For ScTiC2 (R-3m), the mean nearest-neighbour distance depends on the strain along [0001] under uniaxial stress. Runs with SevenNet-l3i5 in SevenNet are used to find where it equals 2.212 Å, within 0.001 Å. The available runs are limited to -2, -1, 0, +1 and +2 %.

A first calculation at 0 % gives 2.216 Å. The current value is too high. Since stretching a crystal usually moves its atoms apart, the setting should move accordingly. The next run uses -2 %. Its value is 2.208 Å.

By a linear estimate, the target lies at about -1.0 %. The closest setting we can use is -1 %, which gives 2.212 Å. The result falls within the tolerance around the target. The search is complete after three runs.